The aim here is a volume per atom of 20.23 Å³ for ZnSiAsP (R3m), accurate to 0.05 Å³, and the setting to vary is the biaxial strain in the (0001) plane. All runs use SevenNet-l3i5 in SevenNet. We should keep in mind that runs can only be made at the following settings: -3, -2, -1 and 0 %.

Starting at 0 %, we find 20.92 Å³. The value so far is too high. Since stretching a crystal usually gives it more volume, the next setting should lie on the side this indicates, and so we take −2 %, which gives 20.40 Å³.

If we draw a straight line through the last two points, it meets the target near −2.7 %. We take −3 %, the closest setting we have, and obtain 20.13 Å³. So the search stops short. The results for −3 % and −2 %, which are adjacent settings, bracket the target of 20.23 Å³, but neither is close enough. Of the two, −3 % comes nearer, at 20.13 Å³. Drawing a straight line between them, the target would be reached at about −2.6 %.

The following table gathers the runs from the preceding steps, kept in their original order.

| strain (%) | volume per atom (Å³) |
|---|---|
| 0 | 20.92 |
| −2 | 20.40 |
| −3 | 20.13 |